Here we search 12 crystals that contain cadmium for one with an elastic constant C13 of 49.49 GPa, with a tolerance of 1.00 GPa. Each step is a PET-OMAD-S calculation in UPET for a single candidate.

The table below lists the mean nearest-neighbour distance of each candidate, taken from earlier calculations.

| candidate | structure | mean nearest-neighbour distance (Å) |
|---|---|---|
| MgCd5Te3Se3 | P3m1 | 2.693 |
| ZnCd3S4 | P-4m2 | 2.454 |
| Cd3SnS4 | P4/mmm | 2.690 |
| Li4Al2CdPd | R3m | 2.609 |
| Cd2SnS3 | P-3m1 | 2.738 |
| Mg2CdPI2Cl | P4/mmm | 2.808 |
| ZnBeCd4Te4Se2 | P3m1 | 2.592 |
| CdSnAsP | R3m | 2.561 |
| Cd3HgTe4 | P-4m2 | 2.814 |
| Zn2CdO3 | I-4m2 | 2.010 |
| NaCdSb | P4/nmm | 3.019 |
| BeCd2Se3 | I-4m2 | 2.452 |

Among crystals that contain cadmium, earlier results show that the elastic constant C13 is mostly lower when the mean nearest-neighbour distance is larger. This guides our choice of candidate.

The first candidate is ZnBeCd4Te4Se2, and its elastic constant C13 comes out as 33.12 GPa. The result is below the target. Following the rule of thumb, we move to a smaller mean nearest-neighbour distance and choose BeCd2Se3 (2.452 Å), which gives 49.98 GPa. This crystal matches the target closely enough, and the search is complete.